The goal is a change in volume per atom of 1.00 %, within 0.20 %. The candidates are 13 barium-doped crystals. We compute them one by one using PBEsol in VASP. From earlier calculations, we already know the distance to the site's neighbours of each candidate. Here they are.

```
candidate   crystal structure                                                                defect  mean distance to neighbours (Å)
MgO2                     Pa-3                                            Ba-doped, cell of 48 atoms                           2.5274
Rb3CuO2                P2_1/c                                            Ba-doped, cell of 24 atoms                           2.6124
CsFe2SiAs                I4mm                                            Ba-doped, cell of 25 atoms                           3.5746
LaPt5                  P6/mmm                                            Ba-doped, cell of 36 atoms                           3.3783
SrCd2As2                P-3m1                                            Ba-doped, cell of 30 atoms                           3.2125
Rb2KAu3Sb2               R-3m                                            Ba-doped, cell of 32 atoms                           4.0089
K2PdCl4                P4/mmm  Ba-doped, +0.75% biaxial strain in the (001) plane, cell of 28 atoms                           3.1330
SrAu2O4                I4_1/a                                            Ba-doped, cell of 28 atoms                           2.7062
Cs2KAgF6                Fm-3m                                            Ba-doped, cell of 40 atoms                           2.4307
K2MoO4                   C2/m                                            Ba-doped, cell of 28 atoms                           2.7121
CsRbH2                 P4/mmm                                            Ba-doped, cell of 32 atoms                           2.8550
Rb2PdCl6                Fm-3m                                            Ba-doped, cell of 36 atoms                           3.3339
KLaO2                    R-3m                                            Ba-doped, cell of 28 atoms                           2.6282
```

Earlier results give us a hint for barium-doped crystals. Those with a larger distance to the site's neighbours mostly have a smaller change in volume per atom. We let this guide the choice.

First up is Ba-doped LaPt5, which gives 0.54 %.

That is too low. So we want a crystal whose distance to the site's neighbours is smaller. We take Ba-doped Rb2PdCl6, with a distance to the site's neighbours of 3.3339 Å. It gives −2.82 %.

That is a step back. Ba-doped Rb2PdCl6 moved away from the target, against the trend. So the distance to the site's neighbours alone does not decide it. We fell short. So we pick Ba-doped MgO2, which has a smaller distance to the site's neighbours of 2.5274 Å. The result is 4.73 %.

Use the last two results for a linear estimate. It gives a distance to the site's neighbours near 2.9258 Å. The best match left is Ba-doped CsRbH2, at 2.8550 Å, which gives 0.99 %.

That result falls inside the tolerance. The search ends here with this crystal, after four runs.